Among 9 crystals of four elements, we search for one with a minimum direct gap of 1.11 eV within 0.10 eV. Candidates are computed one by one using r2SCAN in VASP. The structures used here come from relaxations with PBE.

For every candidate, mean atomic mass is known in advance:

```
candidate           mean atomic mass (u)
CaHfAl2O6 (Imm2)                    36.9
YBiTeO2 (I4mm)                      91.5
Mg4Al6SO12 (I-43m)                  21.0
CsLiTa2O6 (Pmm2)                    59.8
Sr2ZrTiO6 (P4mm)                    41.0
ScTaPd2Pb2 (R3m)                   142.2
La2ScAlO6 (P4/mmm)                  44.6
KLaZr2O6 (Pmm2)                     45.6
ScTaPb2O6 (Amm2)                    73.6
```

The choice of candidates relies on a trend from earlier results for crystals of four elements: a higher mean atomic mass mostly goes with a smaller minimum direct gap.

For CaHfAl2O6, the first candidate, the calculated minimum direct gap is 4.64 eV.

Next is ScTaPd2Pb2, whose mean atomic mass of 142.2 u is higher. Its result is 1.12 eV.

Matching the target of 1.11 eV, this crystal is the one sought, found after two runs.